**Searching elemental crystals for a given elastic constant C11**

Calculations with PET-OMat-S in UPET, done one candidate at a time, were used to find which of 15 elemental crystals has an elastic constant C11 of 1003 GPa, within 20 GPa. Each candidate already has a calculated mean nearest-neighbour distance from earlier work. These are the values:

```json
[
  {"candidate": "Mn (bcc)", "mean nearest-neighbour distance (Å)": 2.4493},
  {"candidate": "In (bcc)", "mean nearest-neighbour distance (Å)": 3.2997},
  {"candidate": "Ir (fcc)", "mean nearest-neighbour distance (Å)": 2.7381},
  {"candidate": "Y (hcp)", "mean nearest-neighbour distance (Å)": 3.5373},
  {"candidate": "Si (fcc)", "mean nearest-neighbour distance (Å)": 2.7450},
  {"candidate": "Fe (bcc)", "mean nearest-neighbour distance (Å)": 2.4547},
  {"candidate": "Ru (fcc)", "mean nearest-neighbour distance (Å)": 2.6939},
  {"candidate": "Al (hcp)", "mean nearest-neighbour distance (Å)": 2.8227},
  {"candidate": "Cu (bcc)", "mean nearest-neighbour distance (Å)": 2.4868},
  {"candidate": "Bi (R-3m)", "mean nearest-neighbour distance (Å)": 3.0998},
  {"candidate": "Ni (bcc)", "mean nearest-neighbour distance (Å)": 2.4141},
  {"candidate": "C (diamond)", "mean nearest-neighbour distance (Å)": 1.5475},
  {"candidate": "Y (fcc)", "mean nearest-neighbour distance (Å)": 3.5758},
  {"candidate": "Co (fcc)", "mean nearest-neighbour distance (Å)": 2.4863},
  {"candidate": "Tc (fcc)", "mean nearest-neighbour distance (Å)": 2.7355}
]
```

Earlier results for elemental crystals show that those with a larger mean nearest-neighbour distance mostly have a lower elastic constant C11. That guides the choice here.

The calculated elastic constant C11 of Al, the first candidate, is 122 GPa.

Since the value is too low, a smaller mean nearest-neighbour distance is needed. C, with 1.5475 Å, gives 1000 GPa.

That is close enough to 1003 GPa to be within the tolerance, so this crystal is the one sought.